**Tuning the band gap of Ge3Sn3N8 (R3) by biaxial strain in the (0001) plane**

For Ge3Sn3N8 (R3), we look for the biaxial strain in the (0001) plane that gives a band gap of 2.077 eV, accepting a deviation of 0.010 eV. The runs are done with GPAW 26.7.0 at the GLLB-SC level. We took the crystal structures from an earlier relaxation with PBEsol. No settings other than -2.4, -1.6, -0.8 and 0 % can be used for a run.

The starting point is 0 %, with a result of 1.815 eV. We started at the edge of the range of settings, and the value obtained there falls short of the target. This leaves only one side open. The second step therefore takes -1.6 %, and the calculation returns 1.990 eV. A straight line through the two latest points gives about -2.40 %. We run the nearest available setting, -2.4 %, and get 2.070 eV. That is close enough to the target, and no further run is needed.